The task is to find a pressure for CoGe (P2_13). At that pressure, the density should be 9.18 g/cm³, within 0.02 g/cm³. Calculations with r2SCAN in GPAW answer this. The settings at which a calculation may be performed are restricted to 0, 2, 4, 6 and 8 GPa.

The first result is 9.09 g/cm³. It comes from the run at 0 GPa. So far the result was too low. It is known that pressure raises the density. That pointed to 4 GPa as the next setting. The run gave 9.28 g/cm³. A linear estimate puts the target near 1.9 GPa. The nearest setting available is 2 GPa. There the result is 9.19 g/cm³. The target is 9.18 g/cm³, and this is within the tolerance. We stop here.